## NbPb2BiO6 (P4/mmm): finding the pressure that gives the wanted volume per atom

I wanted the pressure at which NbPb2BiO6 (P4/mmm) has a volume per atom of 14.53 Å³, to within 0.03 Å³. To find it, I ran PBEsol in the unnamed code. Runs are possible at 0, 2, 4 and 6 GPa and at no other settings.

Starting at 2 GPa, I get 14.75 Å³. The result so far is too high. Since pressure lowers the volume per atom, I moved to 6 GPa, which gives 14.35 Å³. The linear estimate from the last two points is about 4.2 GPa. I ran the closest available setting, 4 GPa, and got 14.54 Å³. The target of 14.53 Å³ is met within the tolerance, and the search stops.

I have put every run from the steps above into the following table, in the order they were made.

```
pressure (GPa)  volume per atom (Å³)
2                              14.75
6                              14.35
4                              14.54
```